## Finding the pressure that gives AlH3 (R-3c) a wanted density

The question is which pressure gives AlH3 (R-3c) a density of 1.958 g/cm³, allowing a deviation of 0.020 g/cm³. I answer it with GPAW, at the r2SCAN level. I can only run calculations at the following settings: 0, 5, 10, 15 and 20 GPa.

Beginning with 10 GPa, I get 1.799 g/cm³. With the value too low at this point, I use the fact that pressure raises the density. Accordingly I run 20 GPa next, which gives 1.996 g/cm³. I choose 15 GPa next, a setting between 10 GPa and 20 GPa, whose results enclose the target. It yields 1.904 g/cm³. I end the search without a match. Between 15 GPa and 20 GPa, two neighbouring settings, the result passes 1.958 g/cm³, yet both fall outside the tolerance. Of the two, 20 GPa comes closest with 1.996 g/cm³. Interpolating linearly, I place the target at about 17.9 GPa.

All runs mentioned above appear in the following table in the order of their making.

```
pressure (GPa)  density (g/cm³)
10                        1.799
20                        1.996
15                        1.904
```